# MgSiN2 (Pna2_1) and the thickness of a film with (010) faces needed for a target minimum direct gap

At which thickness of a film with (010) faces does the minimum direct gap of MgSiN2 (Pna2_1) reach 3.113 eV, within 0.010 eV? Calculations with PBE in CP2K answer this. Only the settings 6.5, 9.7, 13 and 16.2 Å are available for calculation.

Starting at 13 Å, we get 3.204 eV. That is too high, and one run does not show which way to go, so we try 9.7 Å. It gives 3.115 eV. This result lies close enough to the target of 3.113 eV, and the search ends after two runs.